The target is a minimum direct gap of 2.23 eV, with a tolerance of 0.10 eV, among 13 crystals that contain cadmium. Each candidate is calculated in turn with r2SCAN in the unnamed code.

The table below lists the formation energy of each candidate, taken from earlier calculations.

```
candidate,structure,formation energy (eV/atom)
CdHgS2,R3m,-0.5247
CdSb,Pbca,-0.1017
CdPb4Te5,I4/m,-0.4793
MgZn3Cd2O6,P31m,-1.6590
CdO,wurtzite,-1.1769
V2Cd2O7,C2/m,-2.1725
CdSiO3,Imm2,-2.1121
ZnCd2S3,Imm2,-0.8725
Zn3CdS4,P-4m2,-0.9417
ZnAl3GaCdO8,R3m,-2.5616
Cd5HgSeS5,P31m,-0.7171
AlCd2AuSe4,I-42m,-0.6667
CdHgSnSe3,P3m1,-0.3677
```

Among crystals that contain cadmium, a higher formation energy has mostly gone with a smaller minimum direct gap in earlier results, and the search uses this as a guide. A first calculation for ZnAl3GaCdO8 yields a minimum direct gap of 3.54 eV. With the result too high, MgZn3Cd2O6 follows, having a higher formation energy of -1.6590 eV/atom. It gives 1.13 eV. A linear estimate from the last two results gives a formation energy of about -2.0710 eV/atom. With -2.1121 eV/atom, CdSiO3 is the closest of the remaining crystals, and it yields 2.27 eV. Here the search is complete. This is the crystal that matches 2.23 eV.